To find the strain along [010] under uniaxial stress at which Nb4AsP3 (C2) has a transverse strain of 0.671 % within 0.060 %, runs at several settings are calculated with PET-OMat-S in UPET. Calculations are available only at -2.4, -1.2, +1.2 and +2.4 %.

A first run at −1.2 % yields 0.330 %.

So far the value is too low. It is known that a crystal that is stretched in one direction usually shrinks across it, and this points to −2.4 % as the next setting. The calculation there gives 0.656 %.

This meets the target of 0.671 % within the tolerance, which ends the search.